### A search for a given elastic constant C44 among crystals of space group P3m1 that contain nitrogen

Task: among 10 crystals of space group P3m1 that contain nitrogen, find one with an elastic constant C44 of 32.96 GPa, within 5.00 GPa. Each candidate is calculated separately with MACE-MPA-0 in MACE.

Known from earlier calculations, the formation energy of each candidate is given in the following table.

| candidate | formation energy (eV/atom) |
|---|---|
| TaMo7N8 | -0.454 |
| AlBPN | -0.711 |
| AlGaPN | -0.498 |
| MnSnSbN | 0.244 |
| GaBPN | -0.308 |
| GaInBN3 | -0.044 |
| Al3AsPN | -0.572 |
| MgGeSbN | -0.216 |
| ZrTiCrN3 | -1.287 |
| Ti2MnCN2 | -1.061 |

Among crystals of space group P3m1 that contain nitrogen, earlier results show that a higher formation energy mostly goes with a lower elastic constant C44. We use this to choose the next candidate.

1. We start with AlGaPN. Its elastic constant C44 comes out as 45.37 GPa.
2. That is too high, so the next candidate should have a higher formation energy: TaMo7N8, with -0.454 eV/atom. It gives 169.72 GPa.
3. Moving to TaMo7N8 took the value away from the target. Since formation energy does not tell the whole story, the search continues. Since the result is too high, we pick a crystal with a higher formation energy, namely MnSnSbN (0.244 eV/atom), and get 4.47 GPa.
4. Next, a linear estimate from the last two results gives a formation energy of about 0.124 eV/atom, so GaInBN3 (-0.044 eV/atom) is calculated. It gives 35.92 GPa.

The search among the candidates therefore ends with this crystal, whose result lies within the tolerance.